## Picking a crystal by its elastic constant C11 from crystals that contain oxygen

We search 8 crystals that contain oxygen for one with an elastic constant C11 of 161 GPa, allowing 5 GPa either way. Each candidate is calculated on its own, with SevenNet-0 in SevenNet 0.13.0. Before we start, it helps to look at the formation energy of each candidate. These values come from earlier calculations:

| candidate | formation energy (eV/atom) |
|---|---|
| LuYSc2O6 (R3) | -3.53 |
| KNaNb2O6 (R3) | -2.45 |
| ScAl2SbO6 (R3) | -2.63 |
| ZrHfPb2O6 (P4/mmm) | -2.49 |
| CsKGeH6O6 (R3) | -1.36 |
| Sr2Ir3O8 (R-3m) | -1.46 |
| BaCaZrTiO6 (P4mm) | -3.15 |
| Ce2YScO6 (P3m1) | -3.37 |

For crystals that contain oxygen, a higher formation energy mostly goes with a lower elastic constant C11, as earlier results show. That helps us decide which candidate to try.

Our first candidate, LuYSc2O6, gives 277 GPa. That is too high, so next we try a crystal with a higher formation energy: KNaNb2O6, whose formation energy is -2.45 eV/atom. It gives 163 GPa. This crystal meets the target of 161 GPa, so no more candidates need to be checked. In total the search took two runs.